Screening crystals that contain hafnium for a chosen band gap

Among 11 crystals that contain hafnium, I want the one whose band gap comes to 5.73 eV within 0.10 eV. The band gap is calculated with PBE+D3(BJ) in GPAW 26.7.0, candidate by candidate. I collect the formation energy of each candidate from earlier calculations in the table below.

\begin{tabular}{lr}
\hline
candidate & formation energy (eV/atom) \\
\hline
HfMoTeS3 (P3m1) & -0.94 \\
HfSn4S10 (C2/m) & -0.76 \\
Hf2TaSe2S4 (P-3m1) & -1.36 \\
Hf2TiSnS8 (Cm) & -1.31 \\
Hf2Pt3Se10 (P-3m1) & -0.75 \\
Hf4Se7S (Cm) & -1.38 \\
ZrHfF8 (C222) & -3.67 \\
Hf3Se2S4 (P-3m1) & -1.58 \\
ZrHf2TiCl16 (P1) & -1.89 \\
Zr2Hf3S10 (P-3m1) & -1.70 \\
HfTiBrCl7 (P1) & -1.78 \\
\hline
\end{tabular}

For crystals that contain hafnium, earlier results suggest that the band gap is mostly smaller where the formation energy is higher. I pick candidates on that basis.

1. I begin with Hf2Pt3Se10 and get 0.00 eV.
2. Too low. I switch to a lower formation energy, choosing ZrHfF8 at -3.67 eV/atom: 5.77 eV.

This is the crystal I was looking for, and the search ends after two runs.